Searching crystals that contain carbon for a target maximum zone-centre phonon frequency without LO shift

Candidates: 11 crystals that contain carbon. Wanted: a maximum zone-centre phonon frequency without LO shift of 746.74 cm⁻¹, tolerance 10.00 cm⁻¹. The maximum zone-centre phonon frequency without LO shift is computed candidate by candidate with PET-OMat-S in UPET. The volume per atom of each candidate is known from earlier calculations. The table below lists them.

```
candidate	volume per atom (Å³)
TiTa5C3N3 (Imm2)	11.777
TaCrC2 (P4/mmm)	10.275
CO2 (P6_222)	8.276
HfMoCN (Pm)	11.919
Si2GeC (P-4m2)	15.352
ZrAlInC (P-6m2)	17.019
Mg2Mn6CN (P4/mmm)	11.677
Si4GeC5 (R3m)	10.813
HfVWC2 (R3m)	12.115
ZrTiVC2 (R3m)	12.608
Si4SnC5 (I-4)	11.467
```

Earlier results for crystals that contain carbon show a trend. Those with a larger volume per atom mostly have a lower maximum zone-centre phonon frequency without LO shift. This guides the choice of the next candidate. First: TiTa5C3N3. Result: 758.22 cm⁻¹. The result is above the target. HfMoCN has a larger volume per atom (11.919 Å³) and is tried next. It gives 748.07 cm⁻¹. The target was 746.74 cm⁻¹. This crystal meets it. No further candidates are needed.